# Selection of a crystal by cohesive energy from crystals that contain gallium

The target was a cohesive energy of 4.600 eV/atom, within 0.050 eV/atom, among 8 crystals that contain gallium. Calculations used r2SCAN in VASP 6.6.1, one candidate at a time. The geometries came from an earlier relaxation with HSE06. Each candidate's mean atomic mass was available in advance and is tabulated here.

```
candidate    structure  mean atomic mass (u)
GaP        zinc blende                 50.35
GaAgO2            R-3m                 52.40
AgGaS2            P3m1                 60.43
GaCdAsS            R3m                 72.28
Ga2SbP           P-4m2                 73.05
GaCuO2            R-3m                 41.32
GaCuS2            R-3m                 49.35
GaSb       zinc blende                 95.74
```

Among crystals that contain gallium, a higher mean atomic mass had mostly gone with a lower cohesive energy in earlier results. The search used this as a guide, within crystals that contain gallium only. The first calculation, for AgGaS2, returned 3.386 eV/atom. The result lay below the target. The next candidate, GaCuO2, had a lower mean atomic mass (41.32 u) and gave 4.583 eV/atom. This was the crystal sought, and the search for 4.600 eV/atom ended after two runs.